Matching a prescribed elastic constant C11 within a set of crystals that contain aluminium

To find which of 14 crystals that contain aluminium reaches an elastic constant C11 of 75.0 GPa within 10.0 GPa, the candidates are calculated one by one with MACE-MPA-0 in MACE.

From earlier calculations, the mean nearest-neighbour distance is available for every candidate. These values appear in the table that follows.

\begin{tabular}{lrr}
\hline
candidate & structure & mean nearest-neighbour distance (Å) \\
\hline
Al2NiPtRu & I4mm & 2.507 \\
Ti3AlC & Pm-3m & 2.249 \\
AlCuRh & P3m1 & 2.517 \\
Nb6AlSiC4 & P-6m2 & 2.302 \\
Al3Ni2Cu3 & P-6m2 & 2.396 \\
BaAl2P2 & P6\_3/mmc & 2.612 \\
CaAlCd & P-62m & 2.973 \\
Al2AsP & R3m & 2.403 \\
Al4GaSb2As3 & R3m & 2.517 \\
Ta3Al5W2 & P4/mmm & 2.783 \\
Al2TeO2 & I4/mmm & 2.200 \\
LuScAl2O6 & P4/mmm & 1.971 \\
Ti3V3Al2C4 & P3m1 & 2.185 \\
La2AlRuO6 & R-3 & 2.035 \\
\hline
\end{tabular}

Within crystals that contain aluminium, earlier results show that the elastic constant C11 is mostly lower where the mean nearest-neighbour distance is larger. This tendency guides the selection.

For Ti3AlC, the first candidate, the elastic constant C11 comes out as 280.7 GPa. Since the value is too high, a crystal with a larger mean nearest-neighbour distance is chosen next. This is Ta3Al5W2, with 2.783 Å, and it gives 364.5 GPa. With Ta3Al5W2, the result departs from the target rather than approaching it, so mean nearest-neighbour distance does not account for everything. The search proceeds. To bring the value down, the next candidate is CaAlCd, whose mean nearest-neighbour distance is larger at 2.973 Å. The result is 69.6 GPa. The tolerance is satisfied, which identifies this crystal as the one the search was looking for.